Here we search for the share of Ti replaced by Hf that brings the lattice parameter a of TiSi2 (Fddd) to 5.05 Å within 0.01 Å, using PBE in VASP 6.6.1. Only 0, 25, 50, 75 and 100 % can be chosen as settings for a run.

We start at 25 % and obtain 4.87 Å. The result falls short of the target. To see which way to go, we make a second run at 75 %, giving 4.99 Å. The linear estimate from the two latest results is about 100 %. The closest setting to that is 100 %, which gives 5.05 Å. With this, we are within the tolerance of the target, and no further runs are needed.